### Finding the pressure at which Y2InN3 (P-3m1) reaches a given maximum zone-centre phonon frequency without LO shift

For Y2InN3 (P-3m1), the pressure was sought at which the maximum zone-centre phonon frequency without LO shift equalled 609 cm⁻¹ to within 2 cm⁻¹. The runs used PBEsol in VASP. The workflow allowed runs at 0, 5, 10 and 15 GPa and at no other settings.

The first run, at 0 GPa, gave 561 cm⁻¹. The first run sat at one end of the range of settings and fell short of the target. With settings left on one side only, 10 GPa was chosen next. It gave 594 cm⁻¹. From the last two runs, a linear estimate placed the target near 14.5 GPa. The nearest available setting, 15 GPa, gave 609 cm⁻¹. This value was accepted as within the tolerance, which ended the search.